**Setting the minimum direct gap of CdH2O2 (P-3m1) through the number of layers**

At which number of layers does the minimum direct gap of CdH2O2 (P-3m1) reach 2.622 eV, within 0.020 eV? Answered by r2SCAN+D3(BJ) calculations in VASP 6.6.1. The settings are limited to 1, 2, 3 and 4 layers.

First run at 1 layer: 2.884 eV.
Too high at the first run, which used the outermost setting. The next run therefore uses 2 layers and gives 2.619 eV.
This is within tolerance, and the search ends after two runs.